The question is which of 11 crystals that contain chlorine has an effective hole mass of 2.0 mₑ, within 0.1 mₑ. The effective hole mass is calculated with PBE in VASP, one candidate at a time.

For each candidate, the minimum direct gap had already been calculated. These values are as follows.

```
candidate,structure,minimum direct gap (eV)
Au2BrCl,I4_1md,2.0
Cs3Sb2Cl9,P321,2.5
CsSnBr2Cl,P4/mmm,0.7
CdPb2Cl6,I4/mmm,2.4
In3ICl2,P-6m2,1.2
Cs2AgAsCl6,Fm-3m,2.3
CsRbMg2Cl6,P-6m2,5.0
KClO3,R3m,5.2
CsRb3ICl3,Pm-3m,4.4
Cs2AgBiCl6,Fm-3m,2.8
In3BrCl2,P-6m2,1.3
```

In earlier results for crystals that contain chlorine, the minimum direct gap and the effective hole mass mostly rise together, and this relation guided which candidate came next.

A calculation for In3ICl2, the first candidate, yields 0.3 mₑ. Too low a value calls for a larger minimum direct gap, so Cs2AgBiCl6, with 2.8 eV, follows and gives 0.5 mₑ. This is too low, so a crystal with a larger minimum direct gap is taken next: CsRbMg2Cl6, with a minimum direct gap of 5.0 eV. It gives 2.1 mₑ. Its result meets the target of 2.0 mₑ within the tolerance, which identifies it as the crystal sought.